## Birefringence of KInS2 (R-3m) as a function of biaxial strain in the (0001) plane

This section determines, by PBEsol calculations in VASP, the biaxial strain in the (0001) plane that brings the birefringence of KInS2 (R-3m) to -0.343 within 0.002. Runs can be performed at -0.75, 0, +0.75 and +1.5 %, and at no other setting.

The first run, at 0 %, gives -0.355.

The value falls short of the target, and the direction of the dependence is not yet known. A second run at -0.75 % gives -0.343. The result lies within the tolerance, so the search ends here.